Here the question is which crystal among 9 films that contain bismuth reaches a work function of 4.114 eV, within 0.010 eV. We calculate the work function candidate by candidate with WC in SIESTA. The table below lists the mean nearest-neighbour distance of every candidate, taken from earlier calculations.

```
candidate        crystal structure                     film  mean nearest-neighbour distance (Å)
In5Bi3P2(100)                    –   12 Å, P at the surface                               2.8282
MnBi(10-10)              NiAs type                    7.5 Å                               2.7717
In5Bi3Sb2(100)                   –  12 Å, Sb at the surface                               3.0792
CuBi(11-20)              NiAs type                    8.8 Å                               2.6369
GaBi(110)              zinc blende                    6.8 Å                               2.7604
GaInBi2(11-20)                R-3m                    6.4 Å                               2.9117
LuScBiSb(11-20)                R3m                    8.6 Å                               2.9074
In5Bi3As2(100)                   –  12 Å, As at the surface                               2.8997
InBi(100)                        –  12 Å, Bi at the surface                               3.1514
```

Among films that contain bismuth, earlier results show that the work function is mostly smaller when the mean nearest-neighbour distance is larger, which gives us a sensible order in which to test the candidates.

We start with CuBi(11-20), whose work function comes out as 4.171 eV. Because the value is above the target, we look for a larger mean nearest-neighbour distance and take GaBi(110) (2.7604 Å). Its result is 4.114 eV. This matches the target of 4.114 eV, so the search stops after two runs.